At which pressure does the lattice parameter c of PtSiSnC (R3m) reach 21.34 Å, within 0.02 Å? Calculations with LDA in GPAW should answer this. Only a fixed set of settings can be run here: 0, 4, 8 and 16 GPa.

The search begins at 0 GPa, with a result of 21.51 Å. So far the result is too high. We know that pressure usually shortens the lattice parameters. That points to 4 GPa, which gives 21.42 Å.

The last two runs, joined by a straight line, point to about 7.6 GPa. So the next run is at 8 GPa, the nearest setting available, and it gives 21.33 Å. So the setting is 8 GPa, giving 21.33 Å against a target of 21.34 Å. In total the search took three runs.